For ZnS (P6_3mc), I searched for the biaxial strain in the (10-10) plane that brings the volume per atom to 19.778 Å³ ± 0.020 Å³. All runs used PBE in GPAW 26.7.0. In this setup, runs are possible only at -1.5, -1, -0.5 and 0 %.

Starting point: 0 %, result 20.130 Å³. So far the result is too high. It is known that stretching a crystal usually gives it more volume. On that basis I continued with -0.5 %, which gave 20.007 Å³.

The linear estimate from the two latest runs is -1.43 %. Taking the nearest setting, -1.5 %, I obtained 19.768 Å³. The result lies within the tolerance of the target, so no further runs are needed.